**Exercise: matching a formation energy within a set of crystals that contain zirconium**

Problem: which of 10 crystals that contain zirconium has a formation energy of -0.9276 eV/atom, within 0.1000 eV/atom? The formation energy is calculated for one candidate at a time with r2SCAN in GPAW 26.7.0. We start from the mean atomic mass, which is known for all candidates:

\begin{tabular}{lr}
\hline
candidate & mean atomic mass (u) \\
\hline
Ba2ZrTiO6 (Pmm2) & 51 \\
ZrNbW2N4 (Pmm2) & 76 \\
ZrHfPd6 (P4/mmm) & 114 \\
Ba2Zr4SnPbO12 (Amm2) & 58 \\
ZrHfGe2O6 (Pmm2) & 51 \\
Zr3HfSe8 (P1) & 90 \\
ZrTa2W2C5 (Imm2) & 88 \\
ZrVF6 (Fm-3m) & 32 \\
Zr3Hf4TiO4 (Cm) & 92 \\
SrCaZrSnO6 (F-43m) & 43 \\
\hline
\end{tabular}

Since earlier results for crystals that contain zirconium show that a higher mean atomic mass mostly comes with a higher formation energy, the mean atomic mass serves as a guide.

1. To start, we take ZrVF6, which gives -3.6654 eV/atom.
2. To bring the value up, the next candidate has a higher mean atomic mass: Zr3Hf4TiO4 (92 u). It returns -1.8834 eV/atom.
3. Too low, then. Next is ZrHfPd6, whose mean atomic mass of 114 u is higher, and it yields -0.8509 eV/atom.

With this crystal the search ends after three runs.